**The volume per atom of ZrTiNb2N4 (R3m) as a function of biaxial strain in the (0001) plane: work so far**

For ZrTiNb2N4 (R3m), the task is to tune the biaxial strain in the (0001) plane until the volume per atom is 10.660 Å³, within 0.020 Å³. Each setting is calculated with r2SCAN in VASP. The available settings are -2, -1, 0, +1 and +2 %, and any answer must come from this list.

The first run, at 0 %, gives 10.762 Å³. Our current value was too high. Physics helps here: stretching a crystal usually gives it more volume. That fixes the side of the next setting, −2 %, and the run there gave 10.544 Å³. A straight line through the last two runs reaches the target at about −0.9 %. The nearest setting available is −1 %, and it gives 10.649 Å³. That result falls inside the tolerance, and the search ends after three runs.